At which strain along [100] under uniaxial stress does the volume per atom of GaAgSe2 (I-42d) come to 24.422 Å³, within 0.006 Å³? This is answered with PBEsol in GPAW 26.7.0. The available runs are limited to -1.6, -0.8, 0, +0.8 and +1.6 %.

Starting at 0 %, the value is 24.456 Å³. So far the value is too high. It is known that stretching a crystal usually gives it more volume. The search therefore moves to -1.6 %, which gives 24.392 Å³.

A straight line through the last two runs reaches the target at about -0.85 %. The nearest setting available is -0.8 %. It gives 24.425 Å³. The result is close enough to the target. The search took three runs.